### A computational search of crystals that contain hafnium for a specified mean nearest-neighbour distance

Which of 11 crystals that contain hafnium has a mean nearest-neighbour distance of 2.36 Å, within 0.03 Å? We calculate the mean nearest-neighbour distance one candidate at a time with PET-OMat-S in UPET 0.3.1. The following table gives the known mean atomic mass of every candidate.

| candidate | structure | mean atomic mass (u) |
|---|---|---|
| HfSi5N8 | I-4 | 30.8 |
| HfAl3Co4 | Im-3m | 61.9 |
| HfMo2CN2 | I4/mmm | 68.4 |
| Zr2HfN3 | C2/m | 67.2 |
| ZrHfW2N4O4 | Cm | 63.1 |
| HfC | WC type | 95.3 |
| Hf2Nb2CrN5 | I4/mmm | 66.5 |
| ZrHfZn6 | I4mm | 82.7 |
| HfNbV2O8 | P2 | 41.8 |
| HfCuGe | I4/mmm | 104.9 |
| HfW2N3 | P2/m | 98.0 |

For crystals that contain hafnium, a larger mean nearest-neighbour distance has mostly been found together with a higher mean atomic mass, and the selection relies on this. For HfCuGe, the first candidate, the mean nearest-neighbour distance comes out as 2.62 Å. The value is too high. Next comes HfC, with a lower mean atomic mass of 95.3 u, giving 2.36 Å. This is the crystal sought, and the search ends after two runs.